Search over shear strain between [0001] and [1-100] for a target band gap of Si7SnC8 (P3m1)

Target: a band gap of 1.701 eV (tolerance 0.006 eV) for Si7SnC8 (P3m1), to be reached by adjusting the shear strain between [0001] and [1-100]. Method HSE06@PBE, code GPAW. Structure relaxation was done separately, with PBE, before these calculations. The choice of setting is restricted to 0, +1.5, +3 and +4.5 %.

Starting at 0 % gives 1.735 eV.

Too high at the extreme setting, so the next run moves inward. At +3 % the result is 1.661 eV.

A straight line through the last two runs reaches the target at about +1.4 %. The nearest available setting is +1.5 %, which gives 1.702 eV.

This is within the tolerance, and the search ends after three runs.